Calculations with LDA in VASP are used to determine the biaxial strain in the (001) plane at which the minimum direct gap of CaMgSi2O6 (C2/c) equals 5.428 eV, within a tolerance of 0.020 eV. The setup permits calculations at -2, -1, 0, +1 and +2 %, and no other values can be chosen.

We begin at 0 % and obtain 5.248 eV.

Too low so far. To find out which way the value moves, we try −2 % and obtain 5.427 eV. The result falls within the tolerance, and the search stops after two runs.